The question is at which pressure the lattice parameter a of NiCuTeSe (R3m) reaches 3.5604 Å, within 0.0050 Å. I answer it with PBEsol calculations in VASP. The available runs cover 0, 4, 8 and 12 GPa, with nothing in between.

At 0 GPa, the first run comes out at 3.6499 Å.

So far the value comes out too high. I choose 4 GPa next because pressure usually shortens the lattice parameters, and it gives 3.6143 Å.

The last step goes the right way but not far enough, so I move on to 8 GPa. It gives 3.5841 Å.

A straight line through the last two runs reaches the target at about 11.1 GPa. The nearest setting available is 12 GPa, and it gives 3.5586 Å.

That result is close enough to 3.5604 Å, and the search ends after four runs.